# Setting the formation energy of Ga2TeSeS (Cc) through the share of Ga replaced by Al

The share of Ga replaced by Al is sought at which the formation energy of Ga2TeSeS (Cc) reaches -0.86 eV/atom, within 0.01 eV/atom. This is answered by calculations with SevenNet-0 in SevenNet 0.13.0. No settings other than 0, 25, 50, 75 and 100 % can be used for the runs.

The first run is made at 0 %. It gives -0.56 eV/atom.
Too high a value was returned by the first run. That run had been made at an extreme setting. For this reason the remaining candidates all lie on one side, and 25 % is taken next. The result is -0.64 eV/atom.
From a linear estimate, the target is expected near 94 %. So 100 % is used, as the closest setting. The result is -0.86 eV/atom.
This lies within the tolerance of the target. The search is finished after three runs.